Setting strain along [0001] under uniaxial stress so that AlGa2InO6 (R3) has the wanted minimum direct gap

Which strain along [0001] under uniaxial stress gives AlGa2InO6 (R3) a minimum direct gap of 4.238 eV, within 0.020 eV? Each run is an HSE06@PBE calculation in GPAW 26.7.0. Before the calculations, each structure was relaxed using PBEsol. Only the settings -3, -1.5, 0, +1.5 and +3 % are open for runs.

Starting at 0 %, the result is 4.439 eV. Too high. One run does not show which way to go, so a second run is made at +1.5 %: 4.349 eV.

A straight line through the last two runs reaches the target at about +3.3 %. Nearest available setting: +3 %, giving 4.238 eV. That is near enough to 4.238 eV, so the search ends after three runs.